The target is a density of states near the Fermi level of 0.342 states/eV per atom, with a tolerance of 0.040 states/eV per atom. There are 12 crystals that contain palladium to choose from. We calculate them one at a time, with PBEsol in VASP. Before we start, let us look at what is known. Earlier calculations provide the volume per atom of each candidate. The table lists them.

| candidate | volume per atom (Å³) |
|---|---|
| TiPd2Ir (Heusler) | 14.743 |
| AgAuPd2 (Pmm2) | 15.628 |
| BaCdCuPd (F-43m) | 22.256 |
| CdPdSi (Fmmm) | 16.675 |
| VPd4Ge (P-6m2) | 14.463 |
| NiPd2RuGe2 (P-4m2) | 14.162 |
| MnFeNiPd (P3m1) | 11.361 |
| K2PdF4 (I4/mmm) | 16.878 |
| CaPd2P2 (I4/mmm) | 16.298 |
| CoNiPdPt (Pm) | 12.763 |
| Ni3PdPt2Si2 (Pm) | 12.463 |
| PdPt3Si4 (Amm2) | 14.250 |

Earlier results for crystals that contain palladium show a trend. Those with a larger volume per atom mostly have a lower density of states near the Fermi level. We use this to guide our choice.

The search starts at TiPd2Ir. There the density of states near the Fermi level is 0.914 states/eV per atom. This result is too high. So we pick a crystal with a larger volume per atom. We choose K2PdF4, whose volume per atom is 16.878 Å³. It gives 0.222 states/eV per atom. A linear estimate from the last two results places the target near a volume per atom of 16.508 Å³. The closest remaining candidate is CdPdSi, at 16.675 Å³, giving 0.336 states/eV per atom. This crystal is the one we wanted. The search ends after three runs.